Which biaxial strain in the (110) plane gives TiTaRu2 (P4/mmm) a volume per atom of 14.92 Å³, to within 0.03 Å³? PBEsol runs in GPAW 26.7.0 settle this. Runs are possible only at the following settings: -2, -1, 0, +1 and +2 %.

Starting at 0 %, the result is 14.79 Å³.

+1 % is chosen next, because the value is too low and stretching a crystal usually gives it more volume. It gives 14.93 Å³. That is within the tolerance. The search stops here, after two runs.